A crystal with a chosen elastic constant C11 among crystals that contain copper

Using PBEsol in VASP, we calculate the elastic constant C11 of 10 crystals that contain copper one after another until one reaches 89.7 GPa within 10.0 GPa. Earlier calculations provide the volume per atom for every candidate, as the following table shows.

| candidate | structure | volume per atom (Å³) |
|---|---|---|
| Al2CoCu | Heusler | 12.0 |
| NiCuRu | I4mm | 11.8 |
| RbCuF3 | cubic perovskite | 13.4 |
| AlCuSe2 | R-3m | 21.7 |
| Cu3Bi2 | P-3m1 | 19.7 |
| CuSe | P4_2/mmc | 20.5 |
| CuRu5 | P-6m2 | 13.1 |
| Al2CuRh | Heusler | 13.1 |
| InCuAu2 | P4/mmm | 16.6 |
| GaCuSiSe4 | I-4 | 22.6 |

The choice follows a trend from earlier results for crystals that contain copper: those with a larger volume per atom mostly show a lower elastic constant C11.

We start with Al2CoCu, whose elastic constant C11 comes out at 202.8 GPa.

This is too high, so we turn to a crystal with a larger volume per atom: InCuAu2, with 16.6 Å³, gives 168.3 GPa.

Being above the target, this points to a crystal with a larger volume per atom, and CuSe, at 20.5 Å³, yields 106.0 GPa.

A linear estimate from the last two points suggests a volume per atom near 21.5 Å³. The closest remaining candidate is AlCuSe2, at 21.7 Å³, giving 91.7 GPa.

This crystal meets the requirement, and no further candidates need checking.